# Finding the thickness of a film with (001) faces that gives AgCl (rock salt) a target mean nearest-neighbour distance

This page tracks a search for the thickness of a film with (001) faces that brings the mean nearest-neighbour distance of AgCl (rock salt) to 2.7910 Å within 0.0010 Å, with each run done in MACE 0.3.16 at the MACE-MPA-0 level. The calculations can only be carried out at 5.5, 11.1, 16.6 and 22.2 Å, so the answer has to come from among these settings.

Starting from 11.1 Å, the result is 2.7853 Å. This is too low, and a single run does not tell us which way to go, so a second run is made at 5.5 Å. It gives 2.7735 Å. Since the last step took us further from the target, the next run is at 16.6 Å, on the opposite side, and gives 2.7914 Å. This lies within the tolerance of the target, so the search ends here, after three runs.